Target: a minimum direct gap of 3.25 eV for AlP (zinc blende), with a tolerance of 0.01 eV. We vary the biaxial strain in the (001) plane and calculate each case with PBE in FLEUR MaX-R8.1. Structure relaxation was done first, with PBEsol, and the values here build on those structures. The settings we can actually compute are -1, -0.5, 0, +0.5 and +1 %, and no others.

The first calculation is at 0 %, and it gives 3.23 eV. Too low, and with a single point the direction is unclear. A second run at +0.5 % gives 3.15 eV. We stepped the wrong way, so we turn around to -0.5 %. The result is 3.25 eV. This is close enough to 3.25 eV, within the tolerance. The search ends after three runs.